The aim is to find the biaxial strain in the (111) plane at which the strain normal to the plane of MgO (rock salt) comes to -0.8 %, within 0.1 %. Calculations with rigid-ion Morse in LAMMPS 22 Jul 2025 are used for this. The runs are restricted to the settings -1.6, -0.8, +0.8 and +1.6 %. Intermediate values cannot be computed.

The search begins at +1.6 %, with a result of -1.0 %. The value obtained is too low. Physically, a crystal that is stretched in a plane usually gets thinner across it. The search accordingly proceeds to -0.8 %, with a result of 0.5 %. The runs at -0.8 % and +1.6 % lie on either side of the target. The next run, at +0.8 %, gives -0.5 %. The settings +0.8 % and +1.6 % are adjacent, and the target, -0.8 %, falls between their results. Neither lies within the tolerance, so the search ends without a match. The nearest result is that of +1.6 %, -1.0 %. Linear interpolation places the target at about +1.28 %.